Required biaxial strain in the (110) plane for a given density of SmGa2Pd2 (I4/mmm)

This memo records a search for the biaxial strain in the (110) plane at which SmGa2Pd2 (I4/mmm) reaches a density of 9.270 g/cm³, give or take 0.010 g/cm³. All runs use LDA in VASP. Runs are available only at -2, -1, 0, +1 and +2 %.

My first setting was 0 %, which gives 9.371 g/cm³. It is known that stretching a crystal usually lowers its density. The value I have is too high, so I stepped to +1 % on the appropriate side and obtained 9.271 g/cm³. This value is acceptable, and I stopped the search.